Finding the pressure that gives CSO (R3m) a chosen minimum optical phonon frequency

The minimum optical phonon frequency of CSO (R3m) depends on the pressure. We look for the pressure that gives 100.7 cm⁻¹, within 2.0 cm⁻¹. For this we run HSE06+D3 calculations in VASP 6.6.1. Only a fixed set of settings is available. These are 0, 0.5, 1 and 2 GPa.

We begin with 0 GPa. This gives 85.9 cm⁻¹.

The first run sits at one end of the available settings. Its value is too low. Settings on one side remain to be tried. Next comes 1 GPa, with a result of 110.6 cm⁻¹.

A straight line through the last two runs reaches the target at about 0.60 GPa. The nearest available setting is 0.5 GPa. It gives 100.3 cm⁻¹.

The result agrees with 100.7 cm⁻¹ within the tolerance. The search ends after three runs.

Every run from this section appears in the following table. The rows follow the order of the runs.

```
pressure (GPa)  min. optical phonon at Γ (cm⁻¹)
0                                          85.9
1                                         110.6
0.5                                       100.3
```